With PBE in SIESTA 5.4.2, the minimum direct gap of 10 crystals that contain silicon is calculated in turn to find one within 0.200 eV of 1.879 eV.

For each candidate, the mean nearest-neighbour distance is known from earlier calculations:

\begin{tabular}{lr}
\hline
candidate & mean nearest-neighbour distance (Å) \\
\hline
MgSiSb2 (Pna2\_1) & 2.6665 \\
Li2Si2O5 (Ccc2) & 1.7092 \\
Si2Ge (Imma) & 2.4012 \\
Mg4SiGe (P4/mmm) & 2.7782 \\
MgGa2SiO6 (P-6m2) & 1.8498 \\
Mg2SiGeN4 (I-4) & 1.8762 \\
Tl2SiF6 (Fm-3m) & 2.0293 \\
ZrHf2SiSe8 (Cm) & 2.5411 \\
SiSn (zinc blende) & 2.6398 \\
SiC (zinc blende) & 1.9044 \\
\hline
\end{tabular}

In earlier results for crystals that contain silicon, mean nearest-neighbour distance and minimum direct gap mostly move in opposite directions, a larger mean nearest-neighbour distance coming with lower values of minimum direct gap. The next candidate is chosen accordingly.

The first candidate is Li2Si2O5, with a minimum direct gap of 5.244 eV.

This is above the target. A candidate with a larger mean nearest-neighbour distance should help, and Si2Ge has one, at 2.4012 Å. Its result is 0.992 eV.

That is too low, so a crystal with a smaller mean nearest-neighbour distance comes next: Tl2SiF6, with 2.0293 Å. It gives 4.928 eV.

For a target of 1.879 eV, the search rule and the results so far narrow the mean nearest-neighbour distance to between 2.0293 Å and 2.4012 Å. No untried candidate lies in this interval, so the search stops here. The closest result remains 0.992 eV, for Si2Ge.